The transverse speed of sound of crystals of four elements: locating a crystal with a wanted value

The task is to find which of 11 crystals of four elements has a transverse speed of sound of 2.62 km/s, within 0.10 km/s. For this, the transverse speed of sound of one candidate after another is calculated with PET-MAD-S 1.6, using UPET. From earlier calculations, the mean nearest-neighbour distance is already available for every candidate. These values are shown below.

| candidate | mean nearest-neighbour distance (Å) |
|---|---|
| ScAl2GaN4 (R3m) | 2.082 |
| SrTaNO2 (Pmc2_1) | 2.078 |
| Cd6Te2Se3S (C2/m) | 2.792 |
| Al2GaBiAs2 (I-4m2) | 2.524 |
| Sr4AlIn3Sn4 (P3m1) | 3.038 |
| Zn4TeSe2S (Pm) | 2.422 |
| MgZnCd4S6 (P3m1) | 2.466 |
| Nb5MoB3C3 (P3m1) | 2.227 |
| Al2Ga3InN6 (Pm) | 1.925 |
| HfTi2TaN4 (Pmm2) | 2.160 |
| Sc4Cu4Se7S (Imm2) | 2.428 |

The choice of candidates can be guided by earlier results for crystals of four elements. In those, the transverse speed of sound was mostly lower when the mean nearest-neighbour distance was larger.

The first candidate is Sr4AlIn3Sn4, for which a transverse speed of sound of 2.09 km/s is obtained.

This result is too low, so a crystal with a smaller mean nearest-neighbour distance is chosen next: Cd6Te2Se3S, whose mean nearest-neighbour distance is 2.792 Å. It gives 1.96 km/s.

The rule of thumb does not hold for Cd6Te2Se3S: its result has moved away from the target. Other factors besides mean nearest-neighbour distance must play a part, and the search is continued. A smaller mean nearest-neighbour distance should bring the value up, so Al2GaBiAs2 is chosen, with 2.524 Å. Its result is 2.57 km/s.

The target, 2.62 km/s, is met within the tolerance, so the search ends with this crystal after three runs.